## Longitudinal speed of sound of crystals that contain aluminium: screening for a target value

Target: longitudinal speed of sound of 4.23 km/s, within 0.10 km/s, among 11 crystals that contain aluminium. Method r2SCAN, program GPAW 26.7.0, one candidate per run.

The volume per atom of each candidate, taken from earlier calculations, is listed below.

| candidate | structure | volume per atom (Å³) |
|---|---|---|
| LiAl2Rh | Heusler | 13.57 |
| AlCdCuHgSe4 | I-4 | 25.17 |
| AlN | P6_3/mmc | 9.77 |
| MgAl | P4/mmm | 18.89 |
| AlIn2As3 | P3m1 | 26.48 |
| Al3GaSb2As2 | Pm | 25.94 |
| GaAlSb2 | R3m | 29.05 |
| AlGaInP3 | P3m1 | 22.20 |
| AlGaInSb3 | P3m1 | 30.93 |
| Al3GaRu2 | C2 | 13.84 |
| AlGaInAs3 | P3m1 | 24.67 |

Earlier results for crystals that contain aluminium show that those with a larger volume per atom mostly have a lower longitudinal speed of sound. This trend, which holds for crystals that contain aluminium, was used to guide the choice. The first candidate is AlIn2As3. Its longitudinal speed of sound comes out as 4.64 km/s. Since the result is too high, GaAlSb2 follows, its volume per atom being larger at 29.05 Å³. It gives 4.54 km/s. Above target, hence a candidate with a larger volume per atom: AlGaInSb3 (volume per atom 30.93 Å³) gives 4.17 km/s. With this result the search ends, since this crystal is the one being looked for.